## Finding the number of layers at which BN (Fmm2) reaches a given band gap

At which number of layers does the band gap of BN (Fmm2) come to 4.55 eV, to within 0.05 eV? We answer this question with LDA calculations in GPAW. Before these calculations, the structures were relaxed with a different method, rev-vdW-DF2. The admissible settings for a run are 1, 2, 3 and 4 layers. No other values can be treated.

The calculation at 3 layers, our starting point, gives 3.66 eV. Because the value is too low and its dependence on the setting is not yet known, a second run follows at 1 layer. It gives 4.55 eV. This lies within the tolerance of the target, and the search ends here after two runs.